# Tuning the Young's modulus of SiP2O7 (P2_1/c) by share of P replaced by As

Calculations with MACE-MPA-0, performed in MACE 0.3.16, are used to determine the share of P replaced by As at which SiP2O7 (P2_1/c) attains a Young's modulus of 206.2 GPa, within 3.0 GPa. No settings other than 25, 50, 75 and 100 % are accessible to calculation.

The initial run is made at 100 % and gives 168.2 GPa. The value from the first run was too low, and that run already used an extreme setting. So the search can only go one way. 75 % comes next and gives 183.6 GPa.

Drawing a straight line through the two latest results gives about 38 % for the target. The run is made at 50 %, the nearest available setting, and yields 205.8 GPa. As this is within the tolerance of the target value, no further runs were made. The search required three runs.